## A target mean nearest-neighbour distance for MnGeO3 (R-3): search over the strain along [0001] under uniaxial stress

The strain along [0001] under uniaxial stress is sought at which the mean nearest-neighbour distance of MnGeO3 (R-3) reaches 1.9040 Å, within 0.0005 Å. This is answered by calculations with rigid-ion Morse in LAMMPS 22 Jul 2025. Available settings: -2, -1, 0, +1 and +2 %. No other settings can be run.

The first run is made at 0 %. It gives 1.8998 Å. The present value is too low. The side to search is set by a known relation: stretching a crystal usually moves its atoms apart. Accordingly +1 % is used. It yields 1.9023 Å. A straight line through the last two results points to about +1.7 %. The closest available setting, +2 %, gives 1.9049 Å. No setting meets the tolerance. The target of 1.9040 Å lies between the results of +1 % and +2 %, which are neighbours among the available settings. Neither result is close enough. The nearest is obtained with +2 %, at 1.9049 Å. A straight line between the two results reaches the target at about +1.7 %.